## Which of the crystals of space group P-3m1 has the wanted minimum direct gap

Which of 13 crystals of space group P-3m1 has a minimum direct gap of 2.313 eV, within 0.100 eV? We calculate the minimum direct gap for one candidate at a time, using HSE06 in VASP 6.6.1. The crystal structures were relaxed with PBE+D3(BJ) before these calculations. The mean atomic mass of each candidate is already known. It is listed below.

```
candidate   mean atomic mass (u)
HfZnAl2O6                  39.38
TiSn3Se6S2                 78.50
ScAl2N3                    23.49
GaInTe2                   109.94
SiSn3S8                    53.39
TiSnS4                     49.14
Pt2SnS6                    77.91
Hf2TiS6                    66.36
ZrHfS4                     66.33
Al2GaN3                    27.62
Zn2Al2S5                   38.34
Mg3H4Se5                   39.32
Sc2Zn2S5                   42.33
```

The choice was guided by earlier results for crystals of space group P-3m1. In that group, those with a higher mean atomic mass mostly have a smaller minimum direct gap. First we calculate Mg3H4Se5. It gives 3.536 eV. This is too high. So we pick a crystal with a higher mean atomic mass: Hf2TiS6, with 66.36 u. It gives 1.174 eV. We draw a straight line through the last two results. It meets the target at a mean atomic mass of about 53.32 u. The nearest remaining crystal is SiSn3S8 (53.39 u). Its result is 2.261 eV. The value is close enough to 2.313 eV. This crystal is the answer.